# Locating the share of N replaced by O that gives ScN (rock salt) a chosen lattice parameter a

For ScN (rock salt), the question is which share of N replaced by O gives a lattice parameter a of 4.5007 Å, to within 0.0005 Å. It is answered with PBE calculations in Quantum ESPRESSO. Only the following settings can be calculated: 0, 3.7, 6.25 and 12.5 %.

A first run at 6.25 % yields 4.5051 Å.

As the value is too high and the direction is not yet known, the next run is at 12.5 %. It yields 4.5006 Å.

The result is close enough to the target, and no further runs are needed.